Identifying a crystal with a specified minimum direct gap among crystals that contain barium

We sought the crystal among 11 crystals that contain barium whose minimum direct gap is 9.9 eV, within 0.2 eV. The minimum direct gap was calculated for one candidate at a time with HSE06 in VASP.

Previous calculations give the mean nearest-neighbour distance of all candidates. They are summarised in the table that follows.

| candidate | structure | mean nearest-neighbour distance (Å) |
|---|---|---|
| BaGeF6 | R-3m | 1.9299 |
| Ba4BiPSe | I4mm | 3.1322 |
| BaSe | CsCl type | 3.4352 |
| Ba2HfTiO6 | P4mm | 2.1332 |
| BaSiF6 | R-3m | 1.8357 |
| Ba2ZrGeO6 | Fm-3m | 2.1332 |
| BaSnF6 | R-3m | 2.0791 |
| BaO | NiAs type | 2.7352 |
| BaTiO3 | cubic perovskite | 2.1542 |
| Ba2ZrTiO6 | Fm-3m | 2.1736 |
| Ba2ZrHfO6 | Fm-3m | 2.2545 |

Among crystals that contain barium, a larger mean nearest-neighbour distance mostly goes with a smaller minimum direct gap, according to earlier results. We use this to guide the search.

Ba4BiPSe was calculated first and gave a minimum direct gap of 0.8 eV. With the result below the target, we turned to BaSiF6, whose mean nearest-neighbour distance of 1.8357 Å is smaller. It yielded 10.0 eV. It is therefore the crystal that was looked for. The search required two runs.